## Maximum zone-centre phonon frequency without LO shift of crystals of three elements: screening for a target value

Which of 11 crystals of three elements has a maximum zone-centre phonon frequency without LO shift of 556.2 cm⁻¹, within 20.0 cm⁻¹? The maximum zone-centre phonon frequency without LO shift is calculated with LDA in CP2K, one candidate at a time.

Earlier calculations give the mean nearest-neighbour distance of all candidates. They are collected in the following table.

```
candidate          mean nearest-neighbour distance (Å)
Pb2TeS (P4/mmm)                                  3.052
Pb6As3P (R-3m)                                   2.886
Al4As3P (P-43m)                                  2.396
Hg2AsBr (R3m)                                    2.621
Zn4Te3Se (Pmm2)                                  2.519
Al3BiO6 (R3)                                     1.910
Ga2PN (R3m)                                      2.054
MgPb3O4 (P4/mmm)                                 2.220
CaZnO2 (Cmmm)                                    2.020
Ga3AlAs4 (P3m1)                                  2.432
Co2NiTe4 (spinel)                                2.443
```

Previous results show that, for crystals of three elements, the mean nearest-neighbour distances and maximum zone-centre phonon frequencies without LO shift mostly move in opposite directions: a larger mean nearest-neighbour distance goes with a lower maximum zone-centre phonon frequency without LO shift. The choice was made accordingly. Starting with Al3BiO6, a maximum zone-centre phonon frequency without LO shift of 747.8 cm⁻¹ is obtained. This is too high, so a crystal with a larger mean nearest-neighbour distance is taken next: MgPb3O4, with 2.220 Å. It gives 586.0 cm⁻¹. The target corresponds, by a straight line through the two latest results, to a mean nearest-neighbour distance of about 2.277 Å. Al4As3P is closest at 2.396 Å. It gives 403.2 cm⁻¹. End of search, target 556.2 cm⁻¹. The mean nearest-neighbour distance of the wanted crystal is placed between 2.220 Å and 2.396 Å by the results so far and by the guiding rule. None of the remaining candidates has a mean nearest-neighbour distance in this interval. Of the crystals computed, MgPb3O4 came closest, with 586.0 cm⁻¹.